For Ba2HfPbO6 (P4/mmm), the question is which biaxial strain in the (001) plane gives a minimum direct gap of 1.029 eV, to within 0.005 eV. It is answered with SCAN calculations in VASP 6.6.1. Structures come from an earlier relaxation with PBEsol. The available settings are limited to -0.75, 0, +0.75 and +1.5 %.

First run: 1.101 eV at 0 %. As the value is too high and the direction is not yet known, the next run is at +1.5 %. It yields 1.027 eV. The result is close enough to the target, and no further runs are needed. Interpolation between the runs puts exactly 1.029 eV at about +1.459 %.